Let's search 9 crystals that contain carbon for one whose Fermi velocity comes to 5.71 ×10⁵ m/s, within 0.20 ×10⁵ m/s, calculating one candidate at a time with RPBE in VASP 6.6.1. These calculations start from structures relaxed earlier with another method, namely PBE.

Here is the mean atomic mass of each candidate, which is already known:

| candidate | structure | mean atomic mass (u) |
|---|---|---|
| ScVC2 | R-3m | 29.98 |
| ZrHfCN | R3m | 73.93 |
| GeSn2C | R3m | 80.52 |
| ZrTiCS | R3m | 45.79 |
| ZrC | rock salt | 51.62 |
| MoSiC2 | R3m | 37.01 |
| TaNbC2 | R-3m | 74.47 |
| ZrHfCN | P4/mmm | 73.93 |
| Zr2CN | P4/mmm | 52.12 |

Going by earlier results for crystals that contain carbon, those whose mean atomic mass is higher mostly have a Fermi velocity that is higher. That steers the next pick.

1. The search opens with MoSiC2, with a Fermi velocity of 3.01 ×10⁵ m/s.
2. The result lies below the target. The next candidate therefore has a higher mean atomic mass, namely ZrC at 51.62 u, and gives 5.62 ×10⁵ m/s.

This is the crystal that meets 5.71 ×10⁵ m/s, and we stop.